The target is a net spin moment per atom of 0.59 μB, with a tolerance of 0.06 μB, among 10 crystals of space group P-3m1. Each candidate is calculated in turn with PBEsol in FLEUR MaX-R8.1. The table below lists the density of states near the Fermi level of each candidate, taken from earlier calculations.

\begin{tabular}{lr}
\hline
candidate & DOS within 0.2 eV of the Fermi level (states/eV per atom) \\
\hline
Mn3Fe2Pt & 0.8 \\
Fe3Co2Pt & 1.1 \\
Eu3SO2 & 1.3 \\
Fe3Co2Ni & 1.2 \\
SrMn2P2 & 0.7 \\
Fe3Co2Pd & 1.1 \\
Co2Ir & 0.9 \\
CrNiSe2 & 0.6 \\
VPtTe4 & 0.6 \\
Co2Pd & 0.8 \\
\hline
\end{tabular}

Within crystals of space group P-3m1, earlier results point to a larger net spin moment per atom for those with a higher density of states near the Fermi level, in most cases. This serves as a guide in the search.

A first calculation for SrMn2P2 yields a net spin moment per atom of 0.71 μB. Since the value is above the target, a candidate with a lower density of states near the Fermi level is chosen: CrNiSe2, at 0.6 states/eV per atom. Its result is 0.57 μB. For CrNiSe2, the result of 0.57 μB meets the target. In total, two runs were needed.